### Effect of pressure on the mean nearest-neighbour distance of Al2CoRu (Heusler)

Calculations with PBEsol in SIESTA were run to find the pressure that brings the mean nearest-neighbour distance of Al2CoRu (Heusler) to 2.5062 Å, within 0.0030 Å. At present, runs can be set up at 0, 5, 10, 15 and 20 GPa only.

A first run at 15 GPa results in 2.4714 Å.

So far the value is too low. Since pressure usually brings the atoms closer together, the next setting lies on the side that corrects this, and 5 GPa gives 2.5057 Å.

That is close enough to 2.5062 Å, so the search stops after two runs.